Among 11 crystals of space group Pmn2_1, one with a volume per atom of 12.61 Å³, within 0.30 Å³, is sought. Calculations use MACE-MPA-0 in MACE, for one candidate at a time.

The table below gives the known mean atomic mass of each candidate.

<table>
<tr><th>candidate</th><th>mean atomic mass (u)</th></tr>
<tr><td>TaNiSi2</td><td>73.95</td></tr>
<tr><td>AgAuPdSn</td><td>132.49</td></tr>
<tr><td>Os2B3C</td><td>70.82</td></tr>
<tr><td>AlHO2</td><td>15.00</td></tr>
<tr><td>HfTiSi2</td><td>70.63</td></tr>
<tr><td>PdIrSi2</td><td>88.70</td></tr>
<tr><td>Li2CdSiO4</td><td>27.30</td></tr>
<tr><td>TiPtSiGe</td><td>85.92</td></tr>
<tr><td>Sc2HfPbO6</td><td>57.16</td></tr>
<tr><td>AlGaO3</td><td>28.94</td></tr>
<tr><td>MgCuO2</td><td>29.96</td></tr>
</table>

In earlier results for crystals of space group Pmn2_1, the mean atomic mass and the volume per atom mostly rise together. A higher mean atomic mass thus points to a larger volume per atom. This guides the choice. HfTiSi2 is calculated first. It gives 15.93 Å³. This is too high. So a crystal with a lower mean atomic mass is next: MgCuO2, with a mean atomic mass of 29.96 u. It gives 11.95 Å³. The value falls short of the target. A higher mean atomic mass is called for. Sc2HfPbO6 has 57.16 u and gives 12.75 Å³. This is the crystal that was sought.